## Selection of films that contain aluminium by electron affinity

The search seeks, among 11 films that contain aluminium, one with an electron affinity of 1.9 eV to within 0.1 eV, calculating each candidate in turn with r2SCAN in GPAW.

The band gap of each candidate, known from earlier calculations, is listed below.

| candidate | crystal structure | film | band gap (eV) |
|---|---|---|---|
| Al2Si2O7(001) | C2/c | 13.2 Å | 5.51 |
| AlGa2Sb2As(11-20) | P3m1 | 8.5 Å | 1.08 |
| AlInO3(11-20) | R3m | 8.1 Å | 2.11 |
| Al4GaSb4As(010) | Cm | 4.3 Å | 1.77 |
| Al2BAsP2(100) | I-4m2 | 3.6 Å | 1.90 |
| AlGaInAs3(010) | Imm2 | 8.2 Å | 1.33 |
| Al2InSbAs2(100) | Imm2 | 10.5 Å | 0.89 |
| AlAs(110) | zinc blende | 12.2 Å | 1.39 |
| AlGa2As3(100) | Imm2 | 4.0 Å | 2.07 |
| Al3AsPN(010) | Imm2 | 3.7 Å | 1.62 |
| Al2O3(100) | C2/m | 11.5 Å | 5.33 |

The choice is guided by earlier results for films that contain aluminium, in which the electron affinity is mostly smaller where the band gap is larger.

1. Al2BAsP2(100) is taken first and gives 3.4 eV.
2. The value is too high. Al2O3(100) is calculated next, because its band gap of 5.33 eV is larger. The result is 1.9 eV.

The target is reached with Al2O3(100), at 1.9 eV, after two runs.